Which of 13 crystals of space group R-3m has a mean nearest-neighbour distance of 2.48 Å, to within 0.03 Å, is determined by calculating one candidate after another with PBE in CP2K 2026.2. The table below summarizes the mean atomic mass of each candidate, which does not need to be calculated.

| candidate | mean atomic mass (u) |
|---|---|
| Bi | 209 |
| Rb2Sn2O3 | 65 |
| Zn2SeS | 60 |
| Ti2Si | 41 |
| LaCo2Si | 71 |
| ScAgO2 | 46 |
| Ru3W | 122 |
| Cd2TeSe | 108 |
| TiNb2C | 61 |
| CoRuSi2Ge2 | 60 |
| LaNi2Si | 71 |
| SnPbSe2 | 121 |
| AlIn | 71 |

In earlier results for crystals of space group R-3m, the mean atomic mass and the mean nearest-neighbour distance mostly increase together. This relation, limited to crystals of space group R-3m, served as a guide in the search.

Starting with Bi, a value of 3.12 Å is obtained. Since the value is too high, the search moves to a lower mean atomic mass. For SnPbSe2, with 121 u, 3.06 Å is obtained. A crystal with a lower mean atomic mass is required because the result lies above the target. Ti2Si, with a mean atomic mass of 41 u, is calculated next and gives 2.47 Å. This is within the tolerance of the target, 2.48 Å, and this crystal is therefore identified as the one sought. The search ended after three runs.